## Finding the pressure at which SrHfSnPbO6 (Pmmm) reaches a target lattice parameter c

At what pressure does SrHfSnPbO6 (Pmmm) reach a lattice parameter c of 5.76 Å, within 0.01 Å? Calculations with PBE in the unnamed code can answer that, as follows. Of all the settings one might want, only 0, 3, 6, 9 and 12 GPa can actually be computed.

I started at 9 GPa, which gives 5.74 Å. So far the result is too low, and because pressure usually shortens the lattice parameters, the search moves to 6 GPa. That run gives 5.77 Å.

This result is close enough to 5.76 Å, and the search ends after two runs. Exactly 5.76 Å would lie at about 7.00 GPa, judging by interpolation between the runs.